## A search for a wanted mean nearest-neighbour distance among crystals that contain silicon

There are 10 crystals that contain silicon to choose from. The aim is a mean nearest-neighbour distance of 2.12 Å, within 0.03 Å. Candidates are calculated one after the other with PET-OMAD-S in UPET.

For every candidate, the mean atomic mass is known beforehand. The following table gives it.

```
candidate,structure,mean atomic mass (u)
MgGa2SiAs4,I-42m,61.4
Hf3SiO8,Pmmm,57.6
SiGeSn,Imm2,73.1
Si2SnC,Pmm2,46.7
CoPdPt2Si2Ge2,I4mm,94.6
Si2SnPbO8,Cmmm,42.5
Co2NiSi6,Immm,38.3
Na2MoSiO6,R-3,26.6
Si9Pb,C2,46.0
ZnSiN2,Pna2_1,30.4
```

For crystals that contain silicon, earlier results link mean atomic mass and mean nearest-neighbour distance. When the mean atomic mass is higher, the mean nearest-neighbour distance is mostly larger as well. This guides the search.

Na2MoSiO6 is the first candidate. It gives a mean nearest-neighbour distance of 1.93 Å.

The value is too low. We therefore choose a crystal with a higher mean atomic mass. That crystal is Si2SnPbO8, with 42.5 u. It gives 1.85 Å.

The value for Si2SnPbO8 went away from the target. This contradicts the rule of thumb. The mean atomic mass is only part of the picture. The search goes on from here. Since the result is too low, the next candidate has a higher mean atomic mass. It is MgGa2SiAs4, whose mean atomic mass is 61.4 u. The calculation gives 2.42 Å.

A straight line through the last two results puts the target at a mean atomic mass of about 51.5 u. Among the remaining candidates, Si2SnC comes nearest, at 46.7 u. It gives 2.11 Å.

The value meets the target of 2.12 Å. The search ends with this crystal.